**Search for a chosen ionisation energy among films that contain cadmium**

An ionisation energy of 5.64 eV, within 0.07 eV, is sought among 15 films that contain cadmium. Candidates are calculated one after another with PBEsol in the unnamed code. Earlier calculations give the mean nearest-neighbour distance of each candidate. The table below lists them.

\begin{tabular}{lrrr}
\hline
candidate & crystal structure & film & mean nearest-neighbour distance (Å) \\
\hline
Mg2ZnCdO4(11-20) & P3m1 & 8.3 Å & 1.9557 \\
MgCdHg3S5(100) & Imm2 & 4.1 Å & 2.4334 \\
CdHg2Se2S(100) & Cmc2\_1 & 19.2 Å & 2.5631 \\
ZnCd4Te4Se(100) & I-4m2 & 9.0 Å & 2.6694 \\
BaCd2As2(10-11) & P-3m1 & 13.9 Å & 2.7795 \\
ZnCd3Ge4N8(010) & – & 14 Å, Zn at the surface & 1.9150 \\
Zn4CdTe4Se(100) & Imm2 & 4.3 Å & 2.5079 \\
In4CdSb4S(11-20) & R3m & 9.1 Å & 2.7085 \\
CdPb3Te4(11-20) & R-3m & 6.7 Å & 2.9389 \\
Cd6TeS5(100) & C2 & 12.6 Å & 2.5077 \\
Mg3Zn2CdO6(10-10) & P31m & 5.0 Å & 1.9155 \\
CdSn4Se5(110) & I4/m & 13.2 Å & 2.7377 \\
ZnCd2S3(100) & C2 & 12.0 Å & 2.3691 \\
CdSiBi2(110) & I-42d & 4.6 Å & 2.6533 \\
MgZn2CdS4(11-20) & P3m1 & 9.8 Å & 2.3278 \\
\hline
\end{tabular}

In films that contain cadmium, the mean nearest-neighbour distance and the ionisation energy mostly move in opposite directions, as earlier results show. Those with a larger mean nearest-neighbour distance thus tend to have a lower ionisation energy. This guided the search.

CdSn4Se5(110) is calculated first. Its ionisation energy comes out as 4.18 eV.

This lies below the target. A smaller mean nearest-neighbour distance is needed. Mg2ZnCdO4(11-20) has 1.9557 Å and gives 5.68 eV.

The crystal meets the condition. The search took two runs.